Which of 13 crystals that contain indium has a volume per atom of 29.5 Å³, within 0.6 Å³? The volume per atom is calculated for one candidate at a time with MACE-MPA-0 in MACE 0.3.16.

The following table gives the known mean atomic mass of each candidate.

| candidate | structure | mean atomic mass (u) |
|---|---|---|
| YGaIn2Sb4 | Pmm2 | 109.41 |
| Zr2InSi | P6_3/mmc | 81.34 |
| InCuPt2 | P4/mmm | 142.13 |
| TaVIn2O8 | Amm2 | 49.13 |
| Ga2In2Te3Se | Pmm2 | 103.86 |
| In2BiSb | R3m | 140.09 |
| GaInTeSe | P4_2/mcm | 97.78 |
| In4Co7Au | P2/m | 89.07 |
| Al3InAs3N | Cm | 54.32 |
| Ga5InAs4P2 | R3 | 68.76 |
| Al3InN4 | Pmmm | 31.47 |
| In3AgP2Se2 | P-4m2 | 84.03 |
| KIn2PC | P4mm | 62.34 |

Earlier work on crystals that contain indium shows a common tendency. Those with the higher mean atomic mass mostly also have the larger volume per atom. The next candidate is chosen with this in mind. We begin with KIn2PC, which gives 27.0 Å³. Since the value is too low, the next candidate should have a higher mean atomic mass. For Ga5InAs4P2 (68.76 u), the result is 23.7 Å³. The result for Ga5InAs4P2 moved away from the target, against the rule of thumb. The mean atomic mass is evidently not all that counts. The search continues. Since the value is too low, the next candidate should have a higher mean atomic mass. For GaInTeSe (97.78 u), the result is 29.6 Å³. This lies within the tolerance. This crystal is the one that was sought.